# Matching a target minimum direct gap within crystals of three elements

We search 13 crystals of three elements for a minimum direct gap of 8.40 eV, within 0.20 eV, with one B3LYP calculation in the unnamed plane-wave code per candidate. All crystal structures were relaxed beforehand with PBEsol.

For all candidates, the mean atomic mass is known beforehand and listed below.

| candidate | structure | mean atomic mass (u) |
|---|---|---|
| Ga4As3P | Amm2 | 66.8 |
| NbAsS4 | I-4 | 49.3 |
| ScNbS4 | I-4 | 44.4 |
| In4As3P | Amm2 | 89.4 |
| ZnHg4S5 | I-4m2 | 102.8 |
| ZnCdO2 | P3m1 | 52.4 |
| LaScO3 | Pnma | 46.4 |
| ZrSi3O8 | Cmmm | 25.3 |
| Li2SO4 | Fddd | 15.7 |
| CuScO2 | P6_3/mmc | 35.1 |
| Al4As3P | Amm2 | 45.5 |
| Ag2SO4 | Fddd | 44.5 |
| Si3SnO8 | Cmmm | 27.6 |

The choice uses the trend found earlier for crystals of three elements: a higher mean atomic mass mostly comes with a smaller minimum direct gap. The first candidate, Ag2SO4, gives 3.51 eV. Too low. The next candidate has a lower mean atomic mass: Li2SO4, at 15.7 u, gives 8.51 eV. This result is within tolerance of the target, so this is the crystal sought.